This search looks for the biaxial strain in the (001) plane that brings the density of AlGaInN3 (Cm) to 5.804 g/cm³, with a tolerance of 0.005 g/cm³, using PBEsol calculations run in VASP. The available settings for this search are -1.5, -1, -0.5 and 0 %, so the answer has to be taken from these alone.

A first calculation at -0.5 % gives a value of 5.732 g/cm³. With the value too low, the choice of the next setting follows from the fact that stretching a crystal usually lowers its density. Accordingly, -1 % is tried next, and it yields 5.767 g/cm³. Based on a linear estimate through the last two runs, the target should lie at about -1.53 %. At -1.5 %, the nearest available setting, the result is 5.803 g/cm³. This lies within the tolerance, which completes the search.

The table below lists all runs described above, in the order in which they were made.

| strain (%) | density (g/cm³) |
|---|---|
| -0.5 | 5.732 |
| -1 | 5.767 |
| -1.5 | 5.803 |